Which of 8 crystals that contain boron reaches a Young's modulus of 198.5 GPa, within 20.0 GPa? PET-OMAD-S calculations in UPET test one candidate at a time. Each candidate's formation energy, taken from earlier calculations:

```
candidate	formation energy (eV/atom)
InB2P3 (I-4m2)	-0.075
V2MoB6 (R-3m)	-0.633
Nb2MoB6 (R-3m)	-0.629
Al6GaBN8 (P-42m)	-1.253
Al2B3P4N (Cm)	-0.194
ZrTi2B6 (R-3m)	-1.076
Al3BAs2P2 (P3m1)	-0.273
ScTaB4 (Pmmm)	-0.921
```

The choice is guided by earlier results for crystals that contain boron: a higher formation energy has mostly come with a lower Young's modulus.

1. Starting with Al3BAs2P2, the calculated Young's modulus is 112.4 GPa.
2. Since the result falls short of the target, the next candidate is chosen with a lower formation energy. This is V2MoB6, with a formation energy of -0.633 eV/atom, and its calculation yields 453.7 GPa.
3. To come down, the next choice is Nb2MoB6, whose formation energy of -0.629 eV/atom is higher. It gives 427.4 GPa.

Search closed without a match. The results so far and the search rule place the wanted crystal at a formation energy between -0.629 eV/atom and -0.273 eV/atom, but none of the untried candidates falls in that range. The closest result was that of Al3BAs2P2, at 112.4 GPa.